At which biaxial strain in the (001) plane does the in-plane stress of Co4RuSi10 (I4/mmm) come to 1.703 GPa, within 0.300 GPa? The question is addressed by calculations with PET-OMat-S, carried out in UPET. Calculations are available only at -2, -1, +1 and +2 %, so the question can be answered only for these settings.

Starting at +2 %, the calculation returns 2.750 GPa. Given that more stretching needs more tensile stress, and that the present value is too high, the setting -1 % follows. Its result is -1.915 GPa. From a straight line through the latest two points, the target is expected at about +1.3 %. The next run therefore uses +1 %, the closest available setting, and yields 1.588 GPa. The result is close enough to the target value of 1.703 GPa, so the search ends after three runs.